In search of the right pressure: the mean nearest-neighbour distance of Cd3Te2Se (P3m1)

Using LDA in VASP, I looked for the pressure at which the mean nearest-neighbour distance of Cd3Te2Se (P3m1) equals 2.6667 Å to within 0.0040 Å. I could only run the calculations at 0, 1.5, 3, 4.5 and 6 GPa, so the answer has to come from those settings.

I began with 3 GPa, which gives 2.6482 Å. So far the value was too low. It is well established that pressure usually brings the atoms closer together, so the next setting to try was 0 GPa, and it gave 2.6936 Å. Drawing a straight line through the last two results, I expect the target near 1.8 GPa. I ran the closest available setting, 1.5 GPa, and got 2.6695 Å. This falls within the tolerance, and I stopped there.